Which of 13 films that contain rhenium has a surface energy of 3.9 J/m² within 0.1 J/m²? To answer this, the surface energy was calculated candidate by candidate using PET-MAD-S 1.6 in UPET. Earlier calculations give the following values of the mean nearest-neighbour distance for the candidates.

| candidate | crystal structure | film | mean nearest-neighbour distance (Å) |
|---|---|---|---|
| ReW2(001) | Fmmm | 13.3 Å | 2.6603 |
| CsReN2F2(001) | C2/c | 6.1 Å | 1.9968 |
| ReTe2(110) | Pa-3 | 9.2 Å | 2.6230 |
| HfRe2(10-10) | P6_3/mmc | 13.6 Å | 2.6846 |
| ReTeS(001) | F-43m | 5.1 Å | 2.4298 |
| Re2C(10-10) | P6_3/mmc | 9.9 Å | 2.1078 |
| TiTaRe2(110) | Heusler | 8.9 Å | 2.6574 |
| ReW4(100) | C2/m | 19.4 Å | 2.6490 |
| TaRe2(110) | I4/mmm | 4.5 Å | 2.5473 |
| PtReTe2S2(110) | Imm2 | 5.1 Å | 2.3992 |
| ZrRe2(10-10) | P6_3/mmc | 4.6 Å | 2.6310 |
| AlRe2B2(110) | Cmmm | 5.8 Å | 2.0671 |
| IrRe3(100) | I4/mmm | 5.8 Å | 2.6870 |

Within films that contain rhenium, earlier results link a larger mean nearest-neighbour distance to a higher surface energy in most cases. The candidates were chosen on this basis.

First, HfRe2(10-10) was calculated. The result is 3.1 J/m².

Since the value falls short of the target, IrRe3(100) was taken next because of its larger mean nearest-neighbour distance of 2.6870 Å. The result is 3.9 J/m².

This crystal is the one sought, and the search ends after two runs.